## Search over pressure for a target shear modulus in BaTiO3 (R3m)

At which pressure does the shear modulus of BaTiO3 (R3m) come to 68.21 GPa, within 4.00 GPa? We answer this with PET-OMAD-S runs in UPET. The only settings we can calculate are 0, 4, 8 and 16 GPa.

The run at 0 GPa gives 53.71 GPa.

The value from the first run, at an end of the range, is too low. The search therefore continues on the remaining side with 4 GPa, and the result is 68.64 GPa. The value is close enough to 68.21 GPa, so the search closes after two runs.